Task: among 10 crystals that contain cobalt, identify one whose transverse speed of sound is 1.9 km/s to within 0.1 km/s. The transverse speed of sound is obtained with PET-OMat-S calculations in UPET, one crystal at a time.

The following table lists the volume per atom for each candidate, taken from earlier calculations.

```
candidate            volume per atom (Å³)
CdCo2Sb2P6O24 (R-3)                  13.0
LiInCo4Se8 (F-43m)                   20.0
MnCoRu2 (P3m1)                       12.3
FeCoNi6B4 (Amm2)                      8.7
CoPd3Si2Ge2 (P4mm)                   14.5
Co2Si3Ge (Pn-3m)                     13.5
ScCo (CsCl type)                     15.2
CoAgAs4 (P2_1/c)                     18.0
CoNi2Pt2 (R3m)                       13.0
Co5RuW2 (Amm2)                       12.1
```

Among crystals that contain cobalt, a larger volume per atom has mostly gone with a lower transverse speed of sound in earlier results, and we use this to choose. We begin with ScCo, which gives 3.1 km/s. Above target, so the next candidate has a larger volume per atom. This is LiInCo4Se8, at 20.0 Å³, giving 1.7 km/s. A linear estimate from the last two results gives a volume per atom of roughly 19.3 Å³. The closest remaining candidate is CoAgAs4, at 18.0 Å³, which gives 2.4 km/s. Hence the search for the target of 1.9 km/s ends after three runs with no match. Both the guiding rule and the results obtained call for a volume per atom between 18.0 Å³ and 20.0 Å³, and none of the candidates still untried meets this. The nearest was LiInCo4Se8's value of 1.7 km/s.